At which biaxial strain in the (100) plane does the volume per atom of LaVO4 (I4_1/amd) come to 15.604 Å³, within 0.030 Å³? We answer this with calculations using PET-OMat-S in UPET. Calculations were possible only at 0, +1, +2 and +3 %.

We start at +2 %, which gives 16.041 Å³. The value so far is too high. Since stretching a crystal usually gives it more volume, the next setting should lie on the side that corrects this, so we try 0 %, which gives 15.606 Å³. The result is within the tolerance, so the search is complete after two runs in total.